Which shear strain between [11-20] and [0001] gives Ge (P6_3/mmc) the mean nearest-neighbour distance we want?

In this exercise, we look for the shear strain between [11-20] and [0001] at which Ge (P6_3/mmc) has a mean nearest-neighbour distance of 2.5040 Å, to within 0.0008 Å. The calculations use GFN1-xTB in tblite 0.8.0. The settings you can choose from are 0, +1.2, +2.4 and +3.6 %, and nothing in between can be run.

At 0 %, the first calculation gives 2.5058 Å. Our first run sat at the end of the range of settings, and its value came out too high. Only settings on one side remain, so we try +1.2 % next, which gives 2.5019 Å. None of the available settings works. The results for the neighbouring settings 0 % and +1.2 % lie on either side of 2.5040 Å, each outside the tolerance. The best we can offer is 0 %, at 2.5058 Å. A straight line between the two results gives about +0.6 % for the target.